Target density of Fe3Co3Ni4Pd2 (Cm): scan over strain along [100] under uniaxial stress

The task was to find the strain along [100] under uniaxial stress at which the density of Fe3Co3Ni4Pd2 (Cm) reached 9.528 g/cm³, within 0.007 g/cm³. This was answered with calculations using PBEsol in VASP 6.6.1. Calculations were possible only at 0, +1.2, +2.4 and +3.6 %, so the search was restricted to these settings.

We started at 0 %, which gave 9.616 g/cm³. The result was too high, and it is known that stretching a crystal usually lowers its density. The search therefore moved to +1.2 %, which gave 9.574 g/cm³. A linear estimate from the last two runs put the target at about +2.5 %, so we ran at +2.4 %, the closest setting available. It gave 9.529 g/cm³. This was close enough to the target, and we stopped the search at that point.